# Searching crystals that contain aluminium for a given formation energy

Find, among 16 crystals that contain aluminium, one with a formation energy of -1.081 eV/atom within 0.100 eV/atom. Each candidate is calculated in turn with r2SCAN in VASP.

Start from volume per atom, known for each candidate from earlier calculations.

```
candidate    structure  volume per atom (Å³)
YAl3InN5          Imm2                10.470
NbAl10W            R-3                15.507
AlIn2Sb2N        I-4m2                25.695
Al2GaB2As5        Imm2                18.937
AlRu7            P-6m2                13.583
Al2In4Sb3N3         Cm                22.633
Al3NiCuRu         Cmcm                12.908
Al3In5N8            P1                13.425
Zn2Al3InO8          Cm                10.435
Al6Cu5Rh          Pmmm                12.956
Al4Ga3InN8          Cm                11.385
ZnAl2O4         spinel                 9.422
AlIn2BN4            Cm                11.533
AlIn2BSb4           Cm                29.071
Al2BAsP2          P3m1                18.337
Ca3Al            Fm-3m                31.277
```

Earlier results for crystals that contain aluminium show volume per atom and formation energy mostly rising together: a larger volume per atom, a higher formation energy. The next candidate is chosen accordingly. First, AlIn2BN4. Its formation energy comes out as -0.399 eV/atom. To bring the value down, we choose a smaller volume per atom. ZnAl2O4 has 9.422 Å³ and gives -2.951 eV/atom. Linear estimate from the last two results: a volume per atom of about 10.969 Å³. The closest remaining candidate is Al4Ga3InN8, at 11.385 Å³. It gives -1.071 eV/atom. This is the one looked for. It agrees with -1.081 eV/atom within the tolerance.